For 11 crystals that contain potassium, the band gap is computed candidate by candidate with PBEsol in Quantum ESPRESSO until one reaches 0.912 eV within 0.070 eV. Geometries were taken from a preceding PBE relaxation. The mean atomic mass of each candidate is known beforehand and listed below.

| candidate | structure | mean atomic mass (u) |
|---|---|---|
| KScTi2O6 | Amm2 | 27.6 |
| KCa4AsO3 | P-6m2 | 35.8 |
| K2PH4N | Pm | 15.9 |
| K4AgAuBiSb | Cm | 99.0 |
| K2NaAu3Sb2 | R-3m | 117.0 |
| K2AgSb | Cmcm | 77.0 |
| K3Au3Sb2 | R-3m | 119.0 |
| K2TlRuF6 | Fm-3m | 49.8 |
| KNa2SbBr6 | P4/m | 68.6 |
| K2CuAs | Cmcm | 54.2 |
| RbKMn2F6 | Fm-3m | 34.8 |

Among crystals that contain potassium, previous calculations indicate that those with a higher mean atomic mass mostly have a smaller band gap, which is used to select the next candidate. Initial candidate: KScTi2O6, with 2.494 eV. This is above the target, so the next candidate has a higher mean atomic mass: K4AgAuBiSb, with a mean atomic mass of 99.0 u. It gives 0.996 eV. Since the result is too high, the next candidate has a higher mean atomic mass. K2NaAu3Sb2, with 117.0 u, gives 0.868 eV. This crystal is therefore identified as the one sought, and no further candidates are examined.